**Finding the thickness of a film with (10-10) faces at which AlCo (R-3m) reaches a target net spin moment per atom**

The goal is a net spin moment per atom of 0.399 μB for AlCo (R-3m), within 0.001 μB, by adjusting the thickness of a film with (10-10) faces. The runs below were done with PBEsol in VASP. Runs can be set up at 3.9, 4.6, 5.4 and 6.2 Å, but not at any setting other than these.

The first calculation is at 3.9 Å and yields 0.425 μB.

At an end of the range, the first value was too high. There is nothing further out to try, so the search steps inward to 4.6 Å, where the value is 0.399 μB.

That is within tolerance of the target, so the search stops here.